## Adjusting strain along the line at right angles to a shortest lattice vector under uniaxial stress to reach a target film height in TiCoBr2O2 (single layer)

For TiCoBr2O2 (single layer), we look for the strain along the line at right angles to a shortest lattice vector under uniaxial stress that gives a film height of 5.357 Å within 0.005 Å. The film height is calculated with PBEsol, using GPAW. For this question, the set of allowed settings is fixed: -2, -1, 0, +1 and +2 %.

Starting at −2 %, the calculation gives 5.448 Å. The result of the first run, made at the edge of the range of settings, was above the target. This leaves settings on one side only. Of these, −1 % is run next, with the result 5.425 Å. A linear estimate from the last two runs puts the target near +2.0 %. We use the closest available setting, +2 %. It gives 5.358 Å. No further runs are needed, because this value is within the tolerance. In total, the search took three runs.